### Search over biaxial strain in the (001) plane for a wanted density of Pt3SiGe (Cmcm)

At which biaxial strain in the (001) plane would the density of Pt3SiGe (Cmcm) come to 14.76 g/cm³, within 0.01 g/cm³? This was determined by MACE-MPA-0 calculations in MACE. The workflow allowed runs at -3, -2, -1 and 0 % and at no other settings.

Starting at 0 %, the calculated value was 14.47 g/cm³. The run left the value too low. As stretching a crystal usually lowers its density, the setting was moved to −2 %, and the result was 14.69 g/cm³. Following a straight line through the last two points, the target was expected at about −2.6 %. The next run, at −3 %, gave 14.76 g/cm³. The result lay close enough to the target of 14.76 g/cm³, so the search stopped here.